# Screening arsenic-doped crystals by maximum gap near the Fermi level

Which of 9 arsenic-doped crystals has a maximum gap near the Fermi level of 0.52 eV, within 0.01 eV? We calculate the maximum gap near the Fermi level for one candidate at a time with PBE+D3(BJ) in GPAW.

Known values of the distance to the site's neighbours from earlier calculations are given for all candidates in the table below.

| candidate | crystal structure | defect | mean distance to neighbours (Å) |
|---|---|---|---|
| Mo4Se3S5 | P3m1 | As-doped, cell of 36 atoms | 2.5332 |
| WSe2 | P6_3/mmc | As-doped, cell of 24 atoms | 2.5287 |
| WSeS | P3m1 | As-doped, cell of 36 atoms | 2.5452 |
| GaAlP2 | R3m | As-doped, +4.5% biaxial strain in the (0001) plane, cell of 28 atoms | 2.4881 |
| WMoTeS3 | P3m1 | As-doped, cell of 24 atoms | 2.5556 |
| Bi2Sb2Se3S3 | R3m | As-doped, cell of 30 atoms | 2.9346 |
| Ga4Se3S | Pm | As-doped, cell of 32 atoms | 2.4250 |
| W2Se3S | P3m1 | As-doped, cell of 24 atoms | 2.5334 |
| W3MoSe3S5 | Cm | As-doped, cell of 24 atoms | 2.5422 |

Earlier results for arsenic-doped crystals show that those with a larger distance to the site's neighbours mostly have a smaller maximum gap near the Fermi level. This guides the choice of the next candidate. The first candidate is As-doped WSeS. Its maximum gap near the Fermi level comes out as 0.42 eV. Since the value is below the target, the next choice is As-doped GaAlP2, whose distance to the site's neighbours is smaller at 2.4881 Å. The result is 0.96 eV. A straight line through the last two results puts the target at a distance to the site's neighbours of about 2.5346 Å. Of those left, As-doped W2Se3S comes nearest (2.5334 Å), and it gives 0.52 eV. This is the crystal the search was looking for.